## Finding the pressure that gives Sc (hcp) the wanted Fermi velocity

The question here is at which pressure the Fermi velocity of Sc (hcp) reaches 2.327 ×10⁵ m/s, within 0.010 ×10⁵ m/s. We answer it with PBE calculations in CP2K. Runs can only be done at the following settings: 0, 2, 4 and 6 GPa.

We start at 6 GPa and get 2.596 ×10⁵ m/s.

The first run already used the setting at one end of the range, and the result came out too high. That leaves only the settings on one side, so the next run uses 4 GPa, which gives 2.506 ×10⁵ m/s.

A linear estimate from the last two runs gives about 0.0 GPa. The nearest setting we can use is 0 GPa, and it gives 2.321 ×10⁵ m/s.

The target of 2.327 ×10⁵ m/s is met within the tolerance, and the search ends here.

Below is the complete run log for this search, in the order the runs were made.

\begin{tabular}{lr}
\hline
pressure (GPa) & mean Fermi velocity (×10⁵ m/s) \\
\hline
6 & 2.596 \\
4 & 2.506 \\
0 & 2.321 \\
\hline
\end{tabular}